## Finding the biaxial strain in the (001) plane at which Mg4HfTiO8 (P222_1) reaches a given volume per atom

At what biaxial strain in the (001) plane does the volume per atom of Mg4HfTiO8 (P222_1) reach 11.679 Å³, to within 0.010 Å³? We answer this with calculations using SevenNet-0 in SevenNet 0.13.0. Only the settings 0, +0.8, +1.6 and +2.4 % are open to calculation, so the search proceeds over this list alone.

We begin at 0 % and obtain 11.522 Å³. So far the value is too low. Since stretching a crystal usually gives it more volume, the next setting should lie on the side that corrects this, and we therefore try +0.8 %, which gives 11.604 Å³. Drawing a straight line through the last two results, we expect the target near +1.53 %. We therefore run at +1.6 %, the closest setting available, and obtain 11.682 Å³. This is within the tolerance of the target, so the search ends here.